Screening crystals that contain boron by elastic constant C13

Among 12 crystals that contain boron, we look for an elastic constant C13 of 110.08 GPa, within 5.00 GPa. Calculations with PET-OMat-S in UPET test the candidates one after another.

Below is the formation energy of each candidate, taken from earlier calculations.

| candidate | structure | formation energy (eV/atom) |
|---|---|---|
| ScNi3B2 | P6/mmm | -0.499 |
| Al2BSbAs2 | P3m1 | 0.083 |
| GaB3SbAs3 | R3m | 0.202 |
| Cd3Ge3B2C2 | P-6m2 | 0.879 |
| Ga2BAsP2 | I-4m2 | -0.153 |
| B4As2PN | P-42m | 0.005 |
| VSnBC | P3m1 | 0.245 |
| Li2YB2C | I4/mmm | -0.209 |
| InBSbN | P3m1 | 0.146 |
| AlBSbN | R3m | -0.197 |
| TaB2 | P6/mmm | -0.643 |
| ScBN2 | R-3m | -0.292 |

A rule from earlier results applies to crystals that contain boron. Those with a higher formation energy mostly have a lower elastic constant C13. So the formation energy guides the choice.

For VSnBC, the first candidate, the calculation gives 17.03 GPa. This falls short. A lower formation energy should help, so ScNi3B2 is tried. Its formation energy is -0.499 eV/atom, its result 147.52 GPa. By a straight line through the last two points, the target needs a formation energy near -0.286 eV/atom. ScBN2 is closest, at -0.292 eV/atom, and gives 112.86 GPa. Close enough. This is the crystal with a result near 110.08 GPa, and no more candidates are needed.